Transverse strain of Ti2S3O (Amm2) as a function of strain along [010] under uniaxial stress

At what strain along [010] under uniaxial stress does the transverse strain of Ti2S3O (Amm2) reach 0.145 %, within 0.020 %? Calculations with PBEsol in VASP answer this. We may pick from -1.6, -0.8, +0.8 and +1.6 %. No other setting can be run.

The search begins at -1.6 %, with a result of 0.261 %. Here the result is too high. It is known that a crystal that is stretched in one direction usually shrinks across it. Following this, we try -0.8 %. It yields 0.132 %. The result matches 0.145 % within the tolerance. We stop here.